This section determines, by calculation with r2SCAN in the unnamed code, the biaxial strain in the (001) plane that gives NaLiSn4As4 (P2/m) a strain normal to the plane of -0.6 % to within 0.1 %. At settings other than -1.6, -0.8, +0.8 and +1.6 %, no runs could be done.

At -0.8 %, the first calculation yields 0.5 %.

It is known that a crystal that is stretched in a plane usually gets thinner across it. With the current value too high, the search therefore moves to +0.8 %, where the result is -0.6 %.

This result is close enough to the target of -0.6 %, so the search stops here, after two runs in total.